We look among 16 crystals of space group P-3m1 for one whose formation energy is −1.092 eV/atom, to within 0.040 eV/atom. Each candidate is calculated separately with PBE+D3(BJ) in GPAW. Known beforehand, the mean atomic mass of the candidates:

| candidate | mean atomic mass (u) |
|---|---|
| PtSn2Se6 | 100.7 |
| ZrPtS4 | 69.1 |
| ZrHf4Se8S2 | 100.1 |
| Ti3TaTe8 | 112.1 |
| GeSn3Se8 | 88.4 |
| HfWS4 | 81.8 |
| Hg2Sb2Te5 | 142.5 |
| MgB2Br8 | 62.3 |
| Pt3Sn2Se10 | 107.5 |
| ZrVSe2S2 | 60.7 |
| ZrTaS4 | 66.7 |
| Ti3SnSe8 | 74.5 |
| TaAsBr | 111.9 |
| HfSn4S10 | 64.9 |
| Pt2SnSe6 | 109.2 |
| TaPt2Se2S4 | 95.3 |

Earlier results for crystals of space group P-3m1 show that those with a higher mean atomic mass mostly have a higher formation energy. That guides the choice here.

1. We start with TaAsBr, which gives −0.449 eV/atom.
2. Above target. Next is Ti3SnSe8, with a lower mean atomic mass of 74.5 u. Result: −0.876 eV/atom.
3. Too high, so we go to a lower mean atomic mass: MgB2Br8 (62.3 u), which gives −0.758 eV/atom.
4. That is further off, although the mean atomic mass of MgB2Br8 pointed the other way. So the mean atomic mass is only a guide. The search continues. Since that is too high, we pick a crystal with a lower mean atomic mass, namely ZrVSe2S2 at 60.7 u. It gives −1.062 eV/atom.

So this is the crystal we were looking for.